Which of 11 crystals that contain indium has an effective electron mass of 0.32 mₑ, within 0.01 mₑ? The effective electron mass is calculated for one candidate at a time with MS2 in VASP. Before these calculations, each structure had been relaxed with r2SCAN.

Earlier calculations provide these values of the band gap:

| candidate | band gap (eV) |
|---|---|
| La2AlInO6 (R-3) | 4.55 |
| Ti2InAgO6 (I-42m) | 1.13 |
| InPO4 (P3_121) | 3.52 |
| AlGaIn6N8 (Cm) | 0.31 |
| AlGa2In2P5 (C222) | 1.77 |
| In2BiSe4 (P4/nnc) | 1.83 |
| AlGa2In2P5 (R3m) | 1.34 |
| InAsO4 (P3_121) | 2.80 |
| AlGa2In2P5 (C2) | 1.77 |
| YScInN3 (C2/m) | 1.17 |
| InNO4 (P3_121) | 2.21 |

Within crystals that contain indium, the effective electron mass is mostly larger where the band gap is larger. Earlier results show this trend. It guides which candidate comes next.

AlGaIn6N8 is calculated first. It gives 0.04 mₑ.

The result is below the target. The next candidate should have a larger band gap. InNO4, at 2.21 eV, gives 0.32 mₑ.

This crystal is the one sought. The search ends.